For MgSe (zinc blende), we search for the share of Se replaced by S that yields a Young's modulus of 44.7 GPa within 0.4 GPa, running PBEsol calculations in VASP. Only the settings 0, 25, 50 and 100 % enter the calculations, so the answer must come from among them.

We begin at 0 % and obtain 40.9 GPa. Because the opening run already sits at the end of the range and falls short of the target, the search can only continue in one direction. The next run uses 25 % and yields 42.6 GPa.

Drawing a straight line through the two latest results puts the target near 56 %. At 50 %, the closest setting on offer, the result is 44.8 GPa. This meets the target of 44.7 GPa within the tolerance, so no further runs are needed.